The density of SiO2 (P4_2/mnm) should come to 6.61 g/cm³, within 0.30 g/cm³. I searched for the share of Si replaced by Hf that does this, using SevenNet-l3i5 in SevenNet. Keep in mind that the settings are limited to 0, 25, 50, 75 and 100 %.

At 25 %, the result was 5.87 g/cm³. That was below the target, and one run can't show the direction. A second run at 0 % gave 4.14 g/cm³. Wrong direction. I went to the other side, to 75 %, and got 8.33 g/cm³. From the last two runs, a linear estimate gives roughly 44 %. So I ran 50 %, the nearest setting. That gave 7.21 g/cm³. I could not reach 6.61 g/cm³. The neighbouring settings 25 % and 50 % bracket it, but both results are outside the tolerance. 50 % is closest, with 7.21 g/cm³. A straight line between them crosses the target near 39 %.